**Exercise: the biaxial strain in the (11-20) plane that gives Zn2TeSe (P3m1) a chosen density**

Exercise: at which biaxial strain in the (11-20) plane does the density of Zn2TeSe (P3m1) reach 5.20 g/cm³, within 0.01 g/cm³? Calculations with PBE in GPAW answer this. Runs are possible only at -0.75, 0, +0.75 and +1.5 %.

At +0.75 %, the first run gives 5.26 g/cm³.

So far the result is too high, and stretching a crystal usually lowers its density. This points to +1.5 %, which gives 5.21 g/cm³. This is within the tolerance, and the search stops here, after two runs.